Which of 11 crystals that contain selenium has a maximum zone-centre phonon frequency without LO shift of 421.3 cm⁻¹, within 20.0 cm⁻¹? The maximum zone-centre phonon frequency without LO shift is calculated for one candidate at a time with PBEsol in the unnamed plane-wave code.

Before the search begins, the mean nearest-neighbour distance of each candidate is taken from earlier calculations and listed in the table that follows.

| candidate | structure | mean nearest-neighbour distance (Å) |
|---|---|---|
| CaCuSe2 | P4/mmm | 2.5671 |
| ZnCd2Se3 | Cc | 2.5051 |
| LaInSe3 | Pnma | 2.7524 |
| ZnHgSeS | R3m | 2.4025 |
| PdPt3TeSe3 | Pm | 2.4506 |
| Y2Si2Se7 | C2/m | 2.3664 |
| Zn2Cd4SeS5 | P3m1 | 2.4377 |
| Be4CdSe2S3 | R3m | 2.1522 |
| Be4SnSe4S | Imm2 | 2.2591 |
| ZnAlCuSe3 | Cm | 2.3856 |
| TiZnCu2Se2S2 | Fmm2 | 2.3003 |

Previous results for crystals that contain selenium point to a common trend, in which candidates with a larger mean nearest-neighbour distance mostly have a lower maximum zone-centre phonon frequency without LO shift. This trend is used to pick the next candidate.

The first crystal to be calculated is ZnHgSeS, and the result is 294.5 cm⁻¹. The result is below the target. The search therefore moves to a crystal with a smaller mean nearest-neighbour distance, Be4SnSe4S (2.2591 Å), which gives 588.9 cm⁻¹. From the last two points, a straight line predicts a mean nearest-neighbour distance of roughly 2.3407 Å. The nearest remaining crystal is Y2Si2Se7, with 2.3664 Å. It yields 422.4 cm⁻¹. This value matches 421.3 cm⁻¹ within the tolerance, so this crystal is the one that was looked for.